The density of PtSn2Se6 (P-3m1) is to be brought to 7.773 g/cm³, within 0.040 g/cm³. The required pressure is found by runs with PET-OMat-S+D3(BJ), done in UPET 0.3.1. No settings other than 0, 1.5, 3, 4.5 and 6 GPa can be used for the runs.

At 0 GPa, a first value of 7.188 g/cm³ is obtained. 3 GPa is chosen next. The reason is that the current value is too low and pressure raises the density. The run at 3 GPa gives 7.620 g/cm³. A straight line through the last two results points to about 4.1 GPa. The closest available setting, 4.5 GPa, gives 7.790 g/cm³. This is within the tolerance, and the search ends.